Finding the share of Sb replaced by Bi that gives InSb (zinc blende) a target volume per atom

Using r2SCAN in the unnamed plane-wave code, we looked for the share of Sb replaced by Bi at which the volume per atom of InSb (zinc blende) equals 36.81 Å³ to within 0.20 Å³. The calculations can only be carried out at 0, 25, 50, 75 and 100 %, so the answer has to come from among these settings.

A first run at 25 % comes out at 36.03 Å³.

Because the result is too low and the trend is not yet known, a second calculation follows at 75 %, with 37.70 Å³.

A linear estimate based on the last two runs suggests about 48 %, so the next run is at 50 %, which comes out at 36.85 Å³.

The result is within the tolerance, which completes the search after three runs.

Taken together, the calculations above make up the following sequence of runs.

```
share replaced (%),volume per atom (Å³)
25,36.03
75,37.70
50,36.85
```